Adjusting the pressure to obtain a chosen mean nearest-neighbour distance for CaTi2GeO6 (Fm-3m)

This study searches for the pressure that brings the mean nearest-neighbour distance of CaTi2GeO6 (Fm-3m) to 2.080 Å, to within 0.001 Å, using PBEsol calculations in VASP 6.6.1. Only the settings 0, 3, 6 and 9 GPa were available for the runs.

The search begins at 9 GPa, with a result of 2.051 Å. At this point the result is too low. It is known that pressure usually brings the atoms closer together. This points the search toward 3 GPa, where the value is 2.070 Å. According to a straight line through the previous two runs, the target lies at about −0.2 GPa. At 0 GPa, the setting closest to this, the calculation gives 2.080 Å. Since this falls within the tolerance, the search is finished.